Search over biaxial strain in the (010) plane for a target density of NdGa (Cmcm)

For NdGa (Cmcm), the question was at which biaxial strain in the (010) plane its density would equal 6.65 g/cm³, within 0.02 g/cm³. It was answered with PBE calculations run in VASP 6.6.1. Runs were possible only at -2, -1, 0, +1 and +2 %.

The first run, at −2 %, gave 6.76 g/cm³. The value so far was too high. Since stretching a crystal usually lowers its density, the next run used 0 %, which gave 6.60 g/cm³.

The straight line through the two latest points met the target at about −0.6 %. At −1 %, the nearest available setting, the result was 6.68 g/cm³. The search closed with no setting inside the tolerance. The results for −1 % and 0 %, two neighbouring settings, lay on either side of 6.65 g/cm³. Of these, −1 % was closer, giving 6.68 g/cm³. A linear estimate put the target at roughly −0.6 %.